Picking a crystal from crystals of space group P3m1 by its mean nearest-neighbour distance

This page records a search among 11 crystals of space group P3m1 for a mean nearest-neighbour distance of 1.850 Å (tolerance 0.030 Å). Calculations were done one by one with PET-OMat-S in UPET. The candidates, with their known mean atomic mass:

| candidate | mean atomic mass (u) |
|---|---|
| Al3Ga2InP6 | 43 |
| MnZn2CdO4 | 45 |
| NiRu6Mo3 | 95 |
| Si7Ge4PbC4 | 46 |
| Fe6Si3Ge2Sn | 57 |
| AlGa5Sb6 | 92 |
| In2PN | 69 |
| MgCd2CuS4 | 55 |
| InNi2Au2 | 125 |
| Mg4Hg2SeS5 | 61 |
| Sc2BN3 | 24 |

The choice follows a trend seen earlier among crystals of space group P3m1, where a higher mean atomic mass mostly goes with a larger mean nearest-neighbour distance.

First candidate: NiRu6Mo3, with 2.647 Å. Above the target, so I went to a lower mean atomic mass. Sc2BN3 (24 u) gives 1.833 Å. This crystal fits the target within the tolerance, and I stopped the search after two runs.